### Tuning the density of Ba2LaNbO6 (C2/m) by biaxial strain in the (010) plane

The aim is to find the biaxial strain in the (010) plane that brings the density of Ba2LaNbO6 (C2/m) to 6.383 g/cm³, to within 0.008 g/cm³. Each run is a calculation with PBEsol in the unnamed plane-wave code. Calculations are available only at -2.4, -1.6, -0.8 and 0 %.

At 0 %, the first calculation gives 6.325 g/cm³.

So far the value is too low. It is known that stretching a crystal usually lowers its density, and this points to -0.8 % as the next setting. The calculation there gives 6.381 g/cm³.

That is close enough to the target of 6.383 g/cm³, and the search stops here.